The band gap of SiGeN2O (Cc) depends on the pressure. The aim is a value of 3.798 eV, within 0.010 eV. The runs use PBE in VASP. Calculations are available only at 0, 2, 4 and 6 GPa.

Run 1 is at 0 GPa and gives 3.657 eV. A value that is too low came from the first run. That run used a setting at the end of the range. The remaining candidates all lie on one side. 2 GPa comes next. The result is 3.792 eV. This is within the tolerance. The search ends here.